# Selecting a crystal with a target volume per atom from crystals of space group Pnnm

Calculations with PET-MAD-S 1.6 in UPET are used to search 12 crystals of space group Pnnm for one whose volume per atom comes to 15.902 Å³, allowing a deviation of 0.700 Å³, with one candidate calculated at a time.

The mean atomic mass of each candidate is already known and is listed in the table below.

| candidate | mean atomic mass (u) |
|---|---|
| AlHO2 | 15 |
| Cs2O | 94 |
| NiAs2 | 70 |
| ZnCl2 | 45 |
| NiSb2 | 101 |
| CN | 13 |
| CoTe2 | 105 |
| Mg3B2O6 | 17 |
| Zn2C | 48 |
| RuP2 | 54 |
| PtSn2 | 144 |
| FeAs2 | 69 |

The choice of candidates is guided by earlier results for crystals of space group Pnnm, in which the volume per atom is mostly larger where the mean atomic mass is higher. The first candidate is RuP2, and its volume per atom is calculated to be 14.642 Å³. The result lies below the target, so the next candidate should have a higher mean atomic mass. This is FeAs2, whose mean atomic mass is 69 u, and it yields 14.988 Å³. From a straight line through the last two results, the target should correspond to a mean atomic mass of roughly 109 u, and the nearest remaining candidate, CoTe2 with 105 u, gives 21.836 Å³. A linear estimate based on the last two results suggests a mean atomic mass of about 74 u. Of the remaining crystals, NiAs2 (70 u) lies nearest to this, and its result is 16.314 Å³. This crystal is therefore the one that was sought, and the search ends here.